## Finding the pressure that gives In2CuPS2 (I-4m2) a chosen lattice parameter a

We want to know at which pressure the lattice parameter a of In2CuPS2 (I-4m2) reaches 3.969 Å, within 0.004 Å. We answer this with PBEsol calculations in GPAW 26.7.0. Runs are available at 0, 1.5, 3, 4.5 and 6 GPa and at no other settings.

A first calculation at 0 GPa returns 4.015 Å. The value obtained so far is too high. Since pressure usually shortens the lattice parameters, the next run uses 3 GPa, which gives 3.968 Å.

The result is close enough to the target of 3.969 Å, and no further runs are needed. An interpolation between the runs suggests that the value would be exactly 3.969 Å at about 2.94 GPa.